The aim was to find the biaxial strain in the (100) plane at which La4TeSO4 (Cmmm) has a minimum optical phonon frequency of 41 cm⁻¹, to within 1 cm⁻¹, using PBEsol calculations in the unnamed code. The available runs are restricted to -0.8, 0, +0.8 and +1.6 %, and intermediate settings were not computed.

The first run, at 0 %, gives 48 cm⁻¹.

Since the value is too high and one run cannot tell which way to go, we checked +1.6 % as well and found 41 cm⁻¹. With this the target of 41 cm⁻¹ is met within the tolerance, and the search is complete.